**Target strain normal to the plane of Nb5VN3 (Cm): scan over biaxial strain in the (001) plane**

We searched for the biaxial strain in the (001) plane that brought the strain normal to the plane of Nb5VN3 (Cm) to 0.60 %, within 0.10 %, using PBE calculations in VASP. Calculations were possible only at -1.5, -0.75, +0.75 and +1.5 %, so the search was restricted to these settings.

At +1.5 %, the first calculation gave −1.25 %. The value at that point was too low. Since a crystal that is stretched in a plane usually gets thinner across it, the next run used +0.75 %, which gave −0.63 %. Drawing a straight line through the last two results gave about −0.74 % for the target. The run at −0.75 %, the nearest possible setting, gave 0.62 %. The value fell within the tolerance around the target of 0.60 %, which ended the search.